# Finding the share of Ti replaced by Zr at which MgTi2O5 (Cmcm) reaches a target density

To locate the share of Ti replaced by Zr at which MgTi2O5 (Cmcm) attains a density of 4.211 g/cm³ within 0.040 g/cm³, we performed SevenNet-0+D3(BJ) calculations in SevenNet at several settings. Within the present set of calculations, the setting can take only the values 0, 25, 50, 75 and 100 %, and values in between are not accessible.

The first run, at 50 %, gives 4.016 g/cm³. The result lies below the target. One run alone does not reveal the direction in which to move, so we try 0 % next and obtain 3.624 g/cm³. A straight line through the last two runs reaches the target at about 75 %. The nearest available setting is 75 %, and there the calculation gives 4.189 g/cm³. The result therefore agrees with the target of 4.211 g/cm³ within the tolerance, and no further runs are needed.